Calculations with rigid-ion Morse, performed in LAMMPS, are used to locate the pressure at which Sr2ZrTiO6 (P4/mmm) has a lattice parameter a of 4.0816 Å, within 0.0020 Å. Calculations are available only at the following settings: 0, 1.5, 3 and 6 GPa.

An initial run is made at 3 GPa, and it gives 4.0707 Å. It is well established that pressure usually shortens the lattice parameters. As the current result was too low, the setting 0 GPa was the sensible next choice, and it returned 4.0933 Å.

A straight line through the last two runs reaches the target at about 1.6 GPa. The nearest available setting is 1.5 GPa, which gives 4.0818 Å. That is close enough to the target of 4.0816 Å, so the search stops after three runs.

Taken together, the runs described above are set out in the table that follows, in chronological order.

```
pressure (GPa),a (Å)
3,4.0707
0,4.0933
1.5,4.0818
```